The aim here is to find the biaxial strain in the (0001) plane at which TaWSiC (R3m) has a volume per atom of 13.840 Å³, to within 0.020 Å³, using PBE in VASP. Runs can be carried out at -2, -1, 0, +1 and +2 % but not in between or beyond these settings.

The first run, at -1 %, gives 13.579 Å³. So far the value is too low. Since stretching a crystal usually gives it more volume, the next run moves to the side that this points to, with 0 %, and gives 13.690 Å³. A linear estimate through the two most recent results points to about +1.4 %. At +1 %, the nearest setting available, we get 13.802 Å³. The step helped, though not enough. Continuing to +2 % gives 13.895 Å³. The target of 13.840 Å³ falls in the gap between two neighbouring settings, +1 % and +2 %. Since neither result is within the tolerance, there is no setting to report. The best available is +1 %, which gives 13.802 Å³, and a linear estimate between the two places the target at about +1.4 %.

For reference, every run described above is collected in the following table, in the order it was carried out.

| strain (%) | volume per atom (Å³) |
|---|---|
| -1 | 13.579 |
| 0 | 13.690 |
| 1 | 13.802 |
| 2 | 13.895 |